## Which of the films that contain germanium has the wanted ionisation energy?

We have 12 films that contain germanium. We look for one with an ionisation energy of 8.67 eV, within 0.10 eV. Each candidate is calculated separately with LDA, using SIESTA.

The table lists the band gap for each candidate. These values come from earlier calculations.

```
candidate        crystal structure                     film  band gap (eV)
GeSnSe2(110)                Cmc2_1                   12.5 Å            0.6
MgGeO3(001)                   Pnma                    9.9 Å            1.8
Ge2PbTe3(11-20)                  –  13 Å, Pb at the surface            0.5
GeSnTeSe(11-20)                R3m                    6.3 Å            0.4
CaSiGe(11-20)                  R3m                    9.7 Å            0.1
CdGe2Te3(11-20)                  –  13 Å, Cd at the surface            0.5
Ge2SnTe3(11-20)                  –  13 Å, Sn at the surface            0.2
GeSn(100)                     Pmna          4.3 Å, H-capped            1.5
GeTe(11-20)                    R3m                    4.2 Å            0.4
BeGeAs2(11-20)                 R3m                    3.8 Å            0.9
VGe2Sb(11-20)                  R3m                    3.6 Å            0.3
GeO2(100)                   rutile                    9.0 Å            2.0
```

To choose, we look at earlier results for films that contain germanium. There, a higher ionisation energy mostly goes with a larger band gap.

1. Start with Ge2PbTe3(11-20). Its ionisation energy is 4.37 eV.
2. The result lies below the target. So we turn to GeO2(100), which has a larger band gap of 2.0 eV. Its value is 8.60 eV.

This matches the target of 8.67 eV, so this crystal is the answer.